We had 13 crystals that contain indium and wanted one with a volume per atom of 30.034 Å³, give or take 0.700 Å³. Each candidate took its own LDA calculation in VASP, one after the other.

This was the mean atomic mass we already knew for each candidate:

| candidate | structure | mean atomic mass (u) |
|---|---|---|
| TiIn2CoO6 | P-6m2 | 43 |
| Al3In3Sb2N4 | P3m1 | 60 |
| In4As3N | Pmm2 | 87 |
| Sc3In2N5 | I4/mmm | 43 |
| AlIn3Sb3P | R3m | 96 |
| In2TeO | Ama2 | 93 |
| AlIn3Sb4 | P3m1 | 107 |
| Ga3InAs2N2 | Amm2 | 63 |
| InNiSn | I4/mmm | 97 |
| InSb3Te5Se | Pm | 120 |
| AlInP2 | Pmc2_1 | 51 |
| GaIn6P7 | R3 | 70 |
| In3Ge | Fm-3m | 104 |

Earlier results for crystals that contain indium showed that those with a higher mean atomic mass mostly had a larger volume per atom. We used that to guide the choice. The search began with AlInP2, at 22.312 Å³. With the result below the target, we chose GaIn6P7, which had a higher mean atomic mass at 70 u, and got 23.975 Å³. Since the result was below the target, we moved to a higher mean atomic mass and took In2TeO (93 u), which gave 23.906 Å³. The result for In2TeO moved away from the target, against the rule of thumb, so mean atomic mass was not all that mattered. We went on with the search. Since the result was below the target, we moved to a higher mean atomic mass and took InSb3Te5Se (120 u), which gave 29.515 Å³. That result met the target, and we were done after four runs.